The aim is to find the biaxial strain in the (0001) plane at which LaLuAl2O6 (R32) has a band gap of 4.888 eV, to within 0.020 eV. Each trial setting is calculated with PBE+D3(BJ) using CP2K. The atomic positions and cell shapes had already been relaxed with PBE, not with the method used for these calculations. Runs are available at 0, +1, +2 and +3 % and at no other settings.

A first calculation at +3 % returns 4.650 eV. With the starting setting at the edge of what is available and its result below the target, the search can only proceed in one direction. It moves to +2 %, where the calculation returns 4.890 eV. With this result inside the tolerance, we stop after two runs. Interpolation between the runs puts the setting for 4.888 eV itself at about +2.01 %.